Finding the share of Sb replaced by As that gives a target volume per atom for NaSc3HgSb4 (P-43m)

Calculations with PET-OMat-S in UPET were used to find the share of Sb replaced by As at which the volume per atom of NaSc3HgSb4 (P-43m) is 27.8 Å³, within 0.3 Å³. Only 0, 25, 50, 75 and 100 % can be run, and nothing in between.

At 25 % the result is 32.1 Å³. Too high. With a single point the direction is unknown, so a second run at 75 %: 29.1 Å³. The last two runs, joined by a straight line, reach the target at roughly 97 %. At 100 %, the nearest possible setting, the result is 27.7 Å³. The target was 27.8 Å³, and this result is within the tolerance, which ends the search.